Which of the crystals of space group Cmc2_1 has the wanted minimum optical phonon frequency

The question was which of 15 crystals of space group Cmc2_1 had a minimum optical phonon frequency of 185 cm⁻¹, within 7 cm⁻¹. We calculated the minimum optical phonon frequency one candidate at a time, with r2SCAN in the unnamed code. The mean nearest-neighbour distance of every candidate was already known from earlier calculations. Here they are.

| candidate | mean nearest-neighbour distance (Å) |
|---|---|
| Sr2ZnAsP | 2.73 |
| YTaO4 | 2.00 |
| MgZn2Te3 | 2.67 |
| LaTaO4 | 2.02 |
| TaZn2N3 | 1.96 |
| CdHg2SeS2 | 2.57 |
| Ag2SiTe3 | 2.60 |
| Si2N2O | 1.66 |
| ScTaO4 | 1.95 |
| Ag2GeTe3 | 2.65 |
| Mg2AsN3 | 1.87 |
| Ge2N2O | 1.78 |
| LuTaO4 | 1.99 |
| MoP2 | 2.27 |
| Ga3PN2 | 2.03 |

Among crystals of space group Cmc2_1, a larger mean nearest-neighbour distance had mostly gone with a lower minimum optical phonon frequency in earlier results. We used this to choose. The search began with Sr2ZnAsP, which gave 70 cm⁻¹. Too low. The next candidate needed a smaller mean nearest-neighbour distance. Ga3PN2 had 2.03 Å and gave 115 cm⁻¹. The value fell short, so we moved to a smaller mean nearest-neighbour distance. Si2N2O, at 1.66 Å, gave 185 cm⁻¹. That result lay within the tolerance. This was the crystal looked for, found after three runs.